**Searching among crystals of space group P-4m2 for a given band gap**

Worked exercise: from a list of 12 crystals of space group P-4m2, identify one with a band gap of 1.16 eV, give or take 0.10 eV. The calculations use MS2 in GPAW 26.7.0 and are done one by one. All geometries were taken from earlier relaxations with PBEsol. For every candidate the mean atomic mass is known beforehand, as listed here.

\begin{tabular}{lr}
\hline
candidate & mean atomic mass (u) \\
\hline
SiGe2Sn & 73 \\
YNbO4 & 41 \\
LaNbO4 & 49 \\
CdZnS2 & 60 \\
ZrHfO4 & 56 \\
HfTiO4 & 48 \\
YAlN2 & 36 \\
Al2SbAs & 63 \\
ScNbO4 & 34 \\
HfSnO4 & 60 \\
Zr2InBiTe2 & 127 \\
Zr2GaBiTe2 & 119 \\
\hline
\end{tabular}

We are guided by earlier results for crystals of space group P-4m2: within this group, a higher mean atomic mass mostly goes with a smaller band gap.

For the first candidate, ZrHfO4, we obtain a band gap of 4.64 eV.

Too high, so a higher mean atomic mass is wanted. We take Zr2InBiTe2 (127 u), which yields 0.00 eV.

A straight line through the last two results puts the target at a mean atomic mass of about 109 u. Of the candidates left, Zr2GaBiTe2 (119 u) comes nearest, and it gives 0.00 eV.

Since the value is too low, we choose SiGe2Sn, with a lower mean atomic mass of 73 u, and obtain 0.39 eV.

To bring the value up, we move to CdZnS2, whose mean atomic mass of 60 u is lower. Its result is 1.81 eV.

From a linear estimate, a mean atomic mass of about 66 u should hit the target. Of the remaining crystals, Al2SbAs is closest at 63 u, and its result is 1.11 eV.

This is the crystal that meets the target of 1.16 eV, and we stop after six runs.